Target: minimum direct gap of 1.566 eV (tolerance 0.200 eV). Candidates: 13 crystals of four elements. Method: LAK, VASP 6.6.1, one candidate per run. Structure relaxation was carried out with PBE prior to the calculations reported here.

Mean atomic mass is already known for each candidate:

```
candidate	structure	mean atomic mass (u)
Ca2ZrTiO6	P4/mmm	32
CsPH2O4	P2_1/m	29
MgZn3HgS5	R3m	58
Ba2HfTiO6	Amm2	60
TaPb2BiS6	C2/m	100
Mg2SiSnN4	Pc	31
SnPb2TeS2	I4mm	121
Ba2CaHf3O9	Amm2	66
Ge6Te3Se2S	C2/m	84
Y2Sc2Al3N7	R-3m	32
HfTi2Pb3O9	P4mm	69
SrZr3Pb2O9	P4/mmm	61
MgHgTeSe	R3m	108
```

Trend used for selection, valid for crystals of four elements: a higher mean atomic mass usually goes with a smaller minimum direct gap, according to earlier results.

Candidate 1: Ba2CaHf3O9, result 4.625 eV.

Since the value is above the target, SnPb2TeS2 is chosen for its higher mean atomic mass (121 u). Result: 1.370 eV.

This is the crystal being searched for, and the search ends.